Tuning the mean nearest-neighbour distance of Ta3As5 (Pmmm) through the pressure

Question: at which pressure does the mean nearest-neighbour distance of Ta3As5 (Pmmm) reach 2.674 Å, within 0.003 Å? Calculations with PET-MAD-S 1.6 in UPET answer it. Runs are possible only at 0, 4, 8 and 12 GPa.

A first run at 0 GPa yields 2.711 Å. The value so far is too high. Since pressure usually brings the atoms closer together, the next run uses 8 GPa, which gives 2.675 Å. The target, 2.674 Å, is reached within tolerance, so the search ends here after two runs.